## Search among crystals that contain chromium for a set net spin moment per atom

This memo tracks a search over 10 crystals that contain chromium. Target net spin moment per atom: 0.316 μB, within 0.060 μB. Runs use PBE in VASP 6.6.1, one crystal at a time.

The table lists the mean nearest-neighbour distance for each candidate, from earlier calculations.

```
candidate   structure  mean nearest-neighbour distance (Å)
MnCrTe2         P-3m1                               2.8281
BaNbCrPbO6      F-43m                               2.1785
Zr2CrCN2        P-3m1                               2.2225
NbCrW3N5         P3m1                               2.1602
CrSe2O6        P2_1/c                               1.7624
CrGaFeCu         P4mm                               2.5331
TiCrMoN3         P3m1                               2.0925
CrSb        NiAs type                               2.7421
LiScCr2O4        Pmmm                               2.0213
CrN            I4/mmm                               2.0596
```

Earlier results on crystals that contain chromium are used here. In that group, the net spin moment per atom is mostly larger where the mean nearest-neighbour distance is larger. Run 1 is CrSb. The net spin moment per atom comes out at 1.396 μB. The result is above target. We move to a smaller mean nearest-neighbour distance and pick BaNbCrPbO6 (2.1785 Å). Result: 0.300 μB. That matches the target of 0.316 μB. This is the crystal sought.